We want to find the biaxial strain in the (11-20) plane at which AuSn (NiAs type) has a density of 11.977 g/cm³, to within 0.020 g/cm³. The calculations use PBEsol in the unnamed code. Calculations can be done at -4.5, -3, -1.5 and 0 % and at no other settings.

Our first calculation is at 0 %, and it gives 11.635 g/cm³.

The current value is too low. From physics, stretching a crystal usually lowers its density, so the search moves on to −1.5 %. The result is 11.784 g/cm³.

Drawing a straight line through the last two results, we expect the target at about −3.4 %. At −3 %, the nearest setting we can use, the result is 11.927 g/cm³.

The direction was right, but we are not there yet. At −4.5 %, further on, we get 12.048 g/cm³.

So the search ends without a match. Between −4.5 % and −3 % the result crosses 11.977 g/cm³, yet both results miss the tolerance. We report −3 %, which gives 11.927 g/cm³, as the closest. A linear estimate puts the target at about −3.6 %.

Here are all of these runs together, in the order in which we did them.

| strain (%) | density (g/cm³) |
|---|---|
| 0 | 11.635 |
| −1.5 | 11.784 |
| −3 | 11.927 |
| −4.5 | 12.048 |